**Determination of the biaxial strain in the (100) plane that gives CdP2 (Pna2_1) a prescribed density**

The density of CdP2 (Pna2_1) depends on the biaxial strain in the (100) plane. The setting at which it reaches 4.178 g/cm³, within 0.007 g/cm³, is located here by calculations with PET-MAD-S 1.6 in UPET 0.3.1. The available settings are restricted to -1, 0, +1 and +2 %, and no intermediate values can be computed.

The initial run is made at 0 %. It gives 4.131 g/cm³. The value obtained so far is too low. Since stretching a crystal usually lowers its density, the next run is made at -1 %, which gives 4.174 g/cm³. This result agrees with the target of 4.178 g/cm³ within the tolerance, and the search ends after two runs.